# Density of CuAg (P3m1) as a function of biaxial strain in the (11-20) plane

This search uses PET-OMAD-S in UPET to find out at which biaxial strain in the (11-20) plane the density of CuAg (P3m1) comes to 10.066 g/cm³, within 0.010 g/cm³. Runs can be done only at -2.25, -1.5, -0.75 and 0 %, and at no other settings.

The search opens with a run at -2.25 %. The result is 10.181 g/cm³. So far the result is too high, and stretching a crystal usually lowers its density. That points to -1.5 %, and the run there gives 10.140 g/cm³. A straight line through the last two runs reaches the target at about -0.15 %. The nearest available setting is 0 %, which gives 10.027 g/cm³. A linear estimate from the last two runs points to about -0.52 %. The closest setting we can use is -0.75 %, and it gives 10.091 g/cm³. None of the available settings works. Results for -0.75 % and 0 % lie on either side of 10.066 g/cm³, and there is no setting in between. Of the two, -0.75 % is closer at 10.091 g/cm³, and a straight-line estimate reaches 10.066 g/cm³ at about -0.46 %.

For reference, the runs described so far are collected below in the order in which they were made.

\begin{tabular}{lr}
\hline
strain (\%) & density (g/cm³) \\
\hline
-2.25 & 10.181 \\
-1.5 & 10.140 \\
0 & 10.027 \\
-0.75 & 10.091 \\
\hline
\end{tabular}